The task: among 11 films that contain silicon, find one whose ionisation energy is 8.0 eV, within 0.2 eV. We run RPBE in GPAW for one crystal at a time. We did not relax the structures with the same method. That step was done with PBEsol. We already know the band gap of each candidate from earlier calculations:

```
candidate	crystal structure	film	band gap (eV)
Si2Sn(100)	I4_1/amd	6.1 Å, H-capped	0.984
TaSi3C4(11-20)	P3m1	6.3 Å	0.463
TiSiC2(11-20)	P3m1	9.7 Å	0.964
Si3Sn(010)	Fmm2	9.6 Å, H-capped	0.914
SnGeSiC(11-20)	P3m1	7.4 Å	0.323
Si2GeSn(11-20)	P3m1	8.1 Å, H-capped	1.428
SiC(10-10)	wurtzite	5.3 Å, H-capped	3.455
NaAlSi(100)	P4/nmm	4.1 Å	0.424
SiO2(0001)	P3_221	5.4 Å	3.702
Mg2Si(110)	antifluorite	8.9 Å	0.617
SnSiO4(100)	I-4	10.5 Å	2.715
```

Among films that contain silicon, a larger band gap mostly goes with a higher ionisation energy, according to earlier results. That helps us pick the next candidate. The first candidate is Si2Sn(100). Its ionisation energy comes out as 4.4 eV. Too low. The next candidate should have a larger band gap. We choose SiO2(0001), whose band gap is 3.702 eV, and get 7.9 eV. This is the crystal we were looking for.